The biaxial strain in the (10-10) plane required for Zr3Al3C5 (P6_3/mmc) to have a mean nearest-neighbour distance of 2.0927 Å, within a tolerance of 0.0030 Å, is found through a series of PET-OMat-S calculations in UPET 0.3.1. Calculations are available only at the settings -4.5, -3, -1.5 and 0 %.

The search begins at 0 %, where the result is 2.1495 Å.

Physical reasoning fixes the next step. The present value is too high, and stretching a crystal usually moves its atoms apart, so the search continues with -3 %, giving 2.1119 Å.

Following a straight line through the two latest results leads to about -4.5 %. The nearest setting, -4.5 %, produces 2.0943 Å.

The result therefore matches the target of 2.0927 Å within the tolerance, and no further runs are needed.